# Finding the strain along [001] under uniaxial stress that gives NiAg (P4/mmm) a chosen uniaxial stress

At which strain along [001] under uniaxial stress does the uniaxial stress of NiAg (P4/mmm) reach -0.783 GPa, to within 0.200 GPa? Calculations with PBEsol in VASP 6.6.1 answer this. Runs are possible only at -2.4, -1.2, +1.2 and +2.4 %.

The first run, at -2.4 %, gives -1.399 GPa.

So far the result is too low. It is known that more stretching needs more tensile stress. The search therefore moves to +1.2 %, which gives 0.900 GPa.

A straight line through the two latest points meets the target at roughly -1.4 %. Next is -1.2 %, the nearest available, giving -0.784 GPa.

That is within the tolerance, so the search ends here.